Using VASP at the PBE level, we search for the pressure at which the lattice parameter c of ScNbO4 (P-4m2) equals 5.197 Å within 0.010 Å. Runs could be performed exclusively at 0, 4, 8 and 16 GPa, and no intermediate settings were considered.

The search starts at 0 GPa and returns 5.266 Å. The current value is too high. As pressure usually shortens the lattice parameters, the appropriate next setting is 4 GPa, for which the calculation returned 5.198 Å. The result agrees with the target of 5.197 Å within the tolerance, which concludes the search.